Among 8 films that contain arsenic, we look for an electron affinity of 4.3 eV, within 0.1 eV. Calculations with PBE+D3(BJ) in PySCF handle one candidate at a time. A separate method, PBEsol, was used to relax the structures first. Each candidate's band gap is already known from past calculations. The table gathers them in one place.

```
candidate        crystal structure                    film  band gap (eV)
In2SbAs(110)                     –  9 Å, Sb at the surface           0.65
In2AsP(110)                      –   9 Å, P at the surface           0.94
AsP(11-20)                     R3m                   9.1 Å           0.22
Al2B3As5(11-20)                R3m                   7.2 Å           0.64
In3SbAsP(11-20)               P3m1                   8.7 Å           0.93
In2AsN(110)                      –   9 Å, N at the surface           0.16
InAs(110)                        –  9 Å, As at the surface           0.89
Al2AsP(010)                 Pmc2_1                  13.6 Å           1.38
```

Among films that contain arsenic, a larger band gap usually goes with a smaller electron affinity. The search uses this as a guide. Starting with AsP(11-20), we get 4.7 eV. The result is too high. The next pick is In2SbAs(110), with a larger band gap of 0.65 eV. It returns 3.7 eV. That is too low, so the next candidate should have a smaller band gap. The choice is Al2B3As5(11-20), whose band gap is 0.64 eV. It gives 4.3 eV. The result falls within the tolerance. This is the crystal the search set out to find.